# Search over biaxial strain in the (111) plane for a set strain normal to the plane of BAs (zinc blende)

The question is which biaxial strain in the (111) plane brings the strain normal to the plane of BAs (zinc blende) to 0.319 %, within 0.040 %. Calculations with PBEsol in Quantum ESPRESSO answer it. The available settings are -1.6, -0.8, +0.8 and +1.6 %. No others can be run.

The first run, at +0.8 %, gives -0.186 %. So far the result is too low. Since a crystal that is stretched in a plane usually gets thinner across it, the next setting is -1.6 %. It gave 0.393 %. Results at -1.6 % and +0.8 % enclose the target. The search moves to -0.8 %, which gives 0.194 %. The results for -1.6 % and -0.8 % straddle 0.319 %. These settings are neighbours. Neither result is close enough. -1.6 % gives the nearest value, 0.393 %. A straight line between the two results meets the target near -1.30 %.

All runs appear below in the order in which they were made.

```
strain (%)	normal strain (%)
0.8	-0.186
-1.6	0.393
-0.8	0.194
```